The task is to find, among 13 crystals of four elements, a crystal whose band gap is 1.0 eV within 0.1 eV. Calculations with HSE03 in the unnamed code treat one candidate after another. Before these calculations, the crystal structures had been relaxed with PBEsol. The mean atomic mass of each candidate is already known and listed below.

| candidate | structure | mean atomic mass (u) |
|---|---|---|
| AlIn5AsP5 | P3m1 | 69 |
| Mg3In2O5F2 | I4/mmm | 35 |
| BaTi2PbO6 | P4/mmm | 54 |
| Al4GaB7N12 | P3m1 | 18 |
| Ba8Sb4H2O | I4/mmm | 107 |
| SiGe2SnO8 | P-1 | 35 |
| Hg4TeSe2S | P3m1 | 140 |
| ZnCdHg4Te6 | Cm | 145 |
| Sc2GaIn2N5 | R3m | 46 |
| YAl2InN4 | I-4m2 | 39 |
| Zr2SnPbO6 | P4/mmm | 60 |
| Al3GaIn2As6 | C2 | 69 |
| Nb2VWO8 | Cmm2 | 46 |

Previous work on crystals of four elements shows that their mean atomic masses and band gaps mostly move in opposite directions, which guides the selection.

1. The calculation for SiGe2SnO8, the first candidate, gives 3.5 eV.
2. Too high. The next candidate should have a higher mean atomic mass, so we take Ba8Sb4H2O (107 u). Its result is 1.0 eV.

Its value matches the target of 1.0 eV within the tolerance, so this is the crystal the search looked for.